Calculations with PBEsol in ABINIT are carried out at several values of the strain along [001] under uniaxial stress until the band gap of Al3InSb4 (Amm2) lies within 0.01 eV of 0.65 eV. Before these calculations, the structures were relaxed with PBE. Results can be obtained at -1, 0, +1 and +2 % and at no other setting.

The search begins at +1 %, which gives 0.56 eV. This is too low, and a single run cannot show which way to move, so a second run is made at +2 %. It gives 0.51 eV. A linear estimate from the last two results places the target near −0.8 %. The closest setting that can be used is −1 %, which yields 0.65 eV. The result meets the target within the tolerance, and the search stops here, after three runs.